## Biaxial strain in the (001) plane needed to reach a target density in TlSbO2 (P4mm)

Using PBE+D3(BJ) in VASP 6.6.1, we determine at which biaxial strain in the (001) plane the density of TlSbO2 (P4mm) comes to 8.02 g/cm³, within 0.01 g/cm³. The runs were limited to -2.25, -1.5, -0.75 and 0 %, and any answer has to be chosen from among these settings.

Run one is made at 0 %. It gives 7.97 g/cm³. Because stretching a crystal usually lowers its density, a result that is too low tells us which side to search on. The next run uses -1.5 % and gives 8.07 g/cm³. A linear estimate from the last two results puts the target near -0.75 %. We run the closest available setting, -0.75 %, and obtain 8.02 g/cm³. The value is within the tolerance, which completes the search after three runs.